# A screen of point defects in crystals that contain germanium by substitution energy

Which of 8 point defects in crystals that contain germanium has a substitution energy of 1.070 eV, within 0.090 eV? This is answered by calculating the substitution energy of one candidate at a time, with r2SCAN in VASP.

The following table collects the change in volume per atom of the candidates, as found in earlier calculations.

```
candidate  crystal structure                      defect  change in volume (%)
Si4Ge                     Cm  Mg-doped, cell of 30 atoms                 1.836
WMoSi3Ge                P4mm  Sn-doped, cell of 24 atoms                 2.938
MnGeO3                   R-3   B-doped, cell of 40 atoms                -1.917
MgZnGeO4                Imma  Au-doped, cell of 28 atoms                 3.433
Ta6SiGe                 Pm-3  In-doped, cell of 32 atoms                 1.679
Si5Ge2Sn                P3m1  Ga-doped, cell of 32 atoms                -0.102
Si9Ge                    I-4  Sb-doped, cell of 30 atoms                 1.651
Sr2GeS4               P2_1/m  Ca-doped, cell of 28 atoms                -0.944
```

For point defects in crystals that contain germanium, the change in volume per atom and the substitution energy have mostly risen together in earlier results. Those with a larger change in volume per atom tend to have a higher substitution energy, and this guides the choice.

1. The search begins with Mg-doped Si4Ge, which gives 2.280 eV.
2. To bring the result down, the search picks a crystal with a smaller change in volume per atom: Ga-doped Si5Ge2Sn (-0.102 %). It gives -0.101 eV.
3. That is below the target. The next candidate therefore has a larger change in volume per atom: Sb-doped Si9Ge, at 1.651 %, which gives 1.111 eV.

With this result the search is complete. It took three runs in total.